### Screening of crystals of four elements for a target longitudinal speed of sound

Among 13 crystals of four elements, the aim was to find one with a longitudinal speed of sound of 5.53 km/s within 0.20 km/s. The longitudinal speed of sound was calculated for one candidate at a time with PBE in VASP.

The table below gives the mean nearest-neighbour distance for each candidate, as obtained in previous calculations.

| candidate | mean nearest-neighbour distance (Å) |
|---|---|
| AlGaSbP (R3m) | 2.469 |
| Cd2Hg2SeS3 (Pmm2) | 2.592 |
| KTiTlF6 (P3m1) | 2.135 |
| Mg2Zn2TeS3 (Amm2) | 2.447 |
| CdHg3Te2Se2 (Cmm2) | 2.756 |
| LiNbTeO6 (R3) | 1.935 |
| NaLiTa2O4 (P-3m1) | 2.174 |
| NaLiTa2O6 (R3) | 2.001 |
| Al4GaAs4P (R3m) | 2.451 |
| Li2NbVO6 (R-3) | 1.924 |
| Be2Cd2Te3Se (R3m) | 2.481 |
| Zn4TeSeO2 (P-42m) | 2.210 |
| Cs2AgSbBr6 (Fm-3m) | 3.069 |

Earlier results for crystals of four elements showed that those with a larger mean nearest-neighbour distance mostly had a lower longitudinal speed of sound. This guided the choice of candidates.

The search began with Zn4TeSeO2, which gave 4.36 km/s.

The result was too low, so a crystal with a smaller mean nearest-neighbour distance was chosen next: NaLiTa2O6, with a mean nearest-neighbour distance of 2.001 Å. It gave 5.40 km/s.

This crystal met the requirement, and the search ended after two runs.